Which of the crystals that contain magnesium comes closest to the wanted effective electron mass

The goal is an effective electron mass of 0.53 mₑ, within 0.02 mₑ, among 15 crystals that contain magnesium. The candidates are calculated one by one with LDA in SIESTA 5.4.2.

For each candidate, the minimum direct gap is known from earlier work, and the table below summarises it.

| candidate | structure | minimum direct gap (eV) |
|---|---|---|
| Mg3Zn3Se5S | Cm | 1.750 |
| MgZn2CdSe4 | P3m1 | 1.064 |
| Mg6HgTe7 | R3m | 1.112 |
| MgBeO2 | P3m1 | 4.654 |
| Mg2GeO4 | spinel | 3.166 |
| MgSiAs2 | Pna2_1 | 1.699 |
| Mg3BeHg3S7 | R3m | 0.664 |
| Mg5TeSe2S2 | R3m | 1.280 |
| Mg4SiSnO8 | F-43m | 3.209 |
| Mg6TeSe5 | R3 | 2.350 |
| MgSi2O4 | Imma | 1.934 |
| Mg5CdTe6 | C2 | 1.135 |
| MgBe3O4 | Pm | 5.637 |
| Mg2Sc2Te2S3 | P-3m1 | 1.651 |
| MgS | rock salt | 3.817 |

Since earlier results for crystals that contain magnesium show that those with a larger minimum direct gap mostly have a larger effective electron mass, we let the minimum direct gap guide which candidate comes next.

For MgZn2CdSe4, the first candidate, the calculation yields 0.10 mₑ.

Below target. A candidate with a larger minimum direct gap is taken: Mg2GeO4, minimum direct gap = 3.166 eV, giving 0.32 mₑ.

A straight line through the last two results puts the target at a minimum direct gap of about 5.172 eV. Of the remaining candidates, MgBe3O4 comes nearest with 5.637 eV, and it gives 0.52 mₑ.

This is the crystal we were looking for, so the search ends here, after three runs.